Search over shear strain between [110] and [001] for a target Fermi velocity of Ta (bcc)

The shear strain between [110] and [001] giving a Fermi velocity of 5.833 ×10⁵ m/s ± 0.006 ×10⁵ m/s for Ta (bcc) is sought. Runs are made with PBE in VASP. The available settings are limited to 0, +1.12, +2.25 and +3.38 %.

Run 1, at +3.38 %: 5.784 ×10⁵ m/s. Since the first run, at the outermost setting, came out too low, the search is confined to the settings on one side of it. The next run, at +2.25 %, gave 5.823 ×10⁵ m/s. Right direction, too short a step. A run further on, at +1.12 %, gives 5.852 ×10⁵ m/s. Neither +1.12 % nor +2.25 % gives a result within the tolerance, although the target of 5.833 ×10⁵ m/s lies between their results and no setting exists between the two. Closest result: 5.823 ×10⁵ m/s, for +2.25 %. The target would be reached at about +1.9 % on a straight line between the two results.